## Finding the biaxial strain in the (10-10) plane that gives Ti6VSiC4 (P-6m2) a wanted volume per atom

At which biaxial strain in the (10-10) plane does the volume per atom of Ti6VSiC4 (P-6m2) reach 12.424 Å³, within 0.030 Å³? This is answered with PBEsol calculations in VASP. The calculations are limited to 0, +1, +2 and +3 %, and no other settings are possible.

Run 1 is at 0 %. It gives 11.884 Å³. Current value: too low. Because stretching a crystal usually gives it more volume, the search moves toward +1 %. Result: 12.054 Å³.

Drawing a straight line through the last two points puts the target near +3.2 %. We run at +3 %, the closest setting, and get 12.406 Å³. That is close enough to the target 12.424 Å³, and the search ends after three runs.